Going through films with (10-10) faces to hit a chosen ionisation energy

Which of these 10 films with (10-10) faces has an ionisation energy of 3.7 eV, within 0.1 eV? We find out by calculating ionisation energy for one candidate after another with PBEsol in GPAW 26.7.0. The geometries come from an earlier relaxation with PBE.

Let's start from what we have: the band gap of every candidate, known from earlier calculations.

\begin{tabular}{lrrr}
\hline
candidate & crystal structure & film & band gap (eV) \\
\hline
Zn4TeS3(10-10) & – & 13 Å, Te at the surface & 0.73 \\
GaAs(10-10) & wurtzite & 14.0 Å & 0.70 \\
ZnO(10-10) & wurtzite & 11.4 Å & 0.85 \\
HfTiC2(10-10) & R-3m & 3.7 Å & 0.40 \\
CdTe(10-10) & – & 12 Å, Te at the surface & 1.19 \\
CdSe(10-10) & wurtzite & 15.2 Å & 0.93 \\
Sc2InN3(10-10) & P-3m1 & 11.3 Å & 0.35 \\
SiGe(10-10) & wurtzite & 3.4 Å, H-capped & 1.68 \\
CsInI2(10-10) & P-3m1 & 17.9 Å & 2.38 \\
Si(10-10) & P6\_3/mmc & 13.3 Å, H-capped & 0.60 \\
\hline
\end{tabular}

In films with (10-10) faces, the trend from earlier results is that the ionisation energy is mostly higher where the band gap is larger. We'll let that guide the choice.

Our first calculation is for ZnO(10-10), and it gives 5.9 eV. The value being too high, the search turns to Sc2InN3(10-10), which has a smaller band gap (0.35 eV). Its calculated value is 3.8 eV. So this is the crystal we were looking for.